## Search over strain along [0001] under uniaxial stress for a chosen volume per atom of ScInN2 (R-3m)

The question is at which strain along [0001] under uniaxial stress the volume per atom of ScInN2 (R-3m) reaches 12.10 Å³, within 0.01 Å³. This is answered by calculations with SevenNet-0 in SevenNet. Runs can only be performed at the following settings: -2.25, -1.5, -0.75 and 0 %.

At 0 %, a value of 12.15 Å³ is obtained.

The value so far is too high. Since stretching a crystal usually gives it more volume, the next run uses -1.5 %, which gives 12.07 Å³.

The linear estimate based on the last two points is about -0.94 %. Since -0.75 % is the nearest setting that can be used, it was run next and yields 12.11 Å³.

With this, the tolerance is satisfied and the search was stopped.

A summary of all runs, in the order of execution, is given here.

| strain (%) | volume per atom (Å³) |
|---|---|
| 0 | 12.15 |
| -1.5 | 12.07 |
| -0.75 | 12.11 |